Which of 12 crystals that contain copper has a volume per atom of 15.4 Å³, within 0.4 Å³? We answer this by calculating candidates one by one with PBE in VASP.

Below we list the mean atomic mass of all candidates, which is already known.

| candidate | mean atomic mass (u) |
|---|---|
| Cu2MoSnSe6 (R3) | 81.56 |
| V2CuO6 (C2/m) | 29.05 |
| AlGa2In3Cu6O12 (P-31m) | 45.17 |
| AlCuPt (Ima2) | 95.20 |
| Al12Cu3Pt (Im-3m) | 44.34 |
| Cu2Te (antifluorite) | 84.90 |
| Nd2Fe4Cu2P5 (I4/mmm) | 61.06 |
| InCuGeSnO6 (R3) | 46.57 |
| La2Mn3CuGe4 (P-4m2) | 79.67 |
| In2Cu2Au3SnBi (P3m1) | 141.70 |
| Al5Cu (P4/mmm) | 33.08 |
| GaCuS2 (I-42d) | 49.35 |

In earlier results for crystals that contain copper, the mean atomic mass and the volume per atom mostly rise together, those with a higher mean atomic mass having a larger volume per atom. We follow this trend in choosing.

The first candidate is GaCuS2, and its volume per atom comes out as 19.2 Å³. Being above the target, this points to a lower mean atomic mass, so we try V2CuO6 at 29.05 u. It yields 12.9 Å³. From a linear estimate based on the last two candidates, a mean atomic mass of about 37.11 u should meet the target. The nearest remaining crystal is Al5Cu, with 33.08 u, and its result is 15.5 Å³. This crystal is the one we were looking for, found after three runs.